Which of 16 films with (110) faces that contain antimony has a work function of 4.2 eV, within 0.1 eV? To find out, we calculate the work function of one candidate after another with PBE in VASP.

For each candidate, the mean nearest-neighbour distance is already known from previous calculations. The values are:

| candidate | crystal structure | film | mean nearest-neighbour distance (Å) |
|---|---|---|---|
| Ga2Ni3Sb2(110) | C2/m | 7.3 Å | 2.402 |
| FeSbO4(110) | I4_1md | 4.7 Å | 1.919 |
| Ga3Sb2N(110) | – | 13 Å, N at the surface | 2.363 |
| GaSb(110) | P4/mmm | 5.8 Å | 2.809 |
| Na3Sb(110) | Fm-3m | 8.0 Å | 3.127 |
| Ni3Sn2Sb2(110) | C2/m | 7.7 Å | 2.550 |
| ZrCoSb(110) | half-Heusler | 6.5 Å | 2.551 |
| ZnSnSb2(110) | I-42d | 6.8 Å | 2.719 |
| PdBiSb(110) | P-1 | 9.4 Å | 2.733 |
| MnPtSb(110) | half-Heusler | 4.4 Å | 2.568 |
| TaCoSb(110) | half-Heusler | 4.2 Å | 2.425 |
| MnBiSb3(110) | – | 8 Å, Bi at the surface | 2.738 |
| LiPd2Sb(110) | Heusler | 6.8 Å | 2.653 |
| MnSb4(110) | C2/m | 11.8 Å | 2.676 |
| BSb(110) | zinc blende | 5.6 Å | 2.258 |
| MnNiSb(110) | half-Heusler | 10.4 Å | 2.507 |

Among films with (110) faces that contain antimony, a larger mean nearest-neighbour distance has mostly gone together with a smaller work function in earlier results. The search uses this as a guide.

1. A first calculation, for MnPtSb(110), yields 4.4 eV.
2. The result lies above the target. We therefore move to a larger mean nearest-neighbour distance and calculate LiPd2Sb(110) (2.653 Å), which yields 4.2 eV.

This is within the tolerance: LiPd2Sb(110) has a value of 4.2 eV.